Among 12 crystals that contain aluminium, one with an estimated Vickers hardness of 6.35 GPa within 0.20 GPa is sought. PBEsol calculations in VASP treat one candidate at a time. The table lists the volume per atom of every candidate, taken from earlier calculations.

\begin{tabular}{lrr}
\hline
candidate & structure & volume per atom (Å³) \\
\hline
Al4As3P & Pmm2 & 22.3 \\
AlB2N3 & Cmc2\_1 & 7.2 \\
Al4SbAs3 & Pmm2 & 24.4 \\
Al2GaInSbAsP2 & Cm & 24.1 \\
Al2PN & P3m1 & 14.9 \\
Al2PN & P-4m2 & 14.8 \\
Al2GaSb2P & Cm & 25.8 \\
AlGa3Sb4 & P-43m & 28.7 \\
AlIn2P3 & Imm2 & 23.6 \\
Al3Ga3SbAs3P2 & Cm & 22.8 \\
Al6As5P & Pm & 22.5 \\
Al2InSb3 & P3m1 & 31.0 \\
\hline
\end{tabular}

Earlier results for crystals that contain aluminium show that those with a larger volume per atom mostly have a lower estimated Vickers hardness. This trend guides the choice of candidates, and it applies only to crystals that contain aluminium.

1. The first candidate is Al2InSb3, with an estimated Vickers hardness of 3.90 GPa.
2. The result falls short of the target. Next is AlGa3Sb4, whose volume per atom is smaller at 28.7 Å³, and it gives 4.62 GPa.
3. The last two results, joined by a straight line, point to a volume per atom of about 23.2 Å³. Of the remaining crystals, Al3Ga3SbAs3P2 (22.8 Å³) is nearest, with 6.26 GPa.

This crystal is the one that was looked for. No further candidates are checked.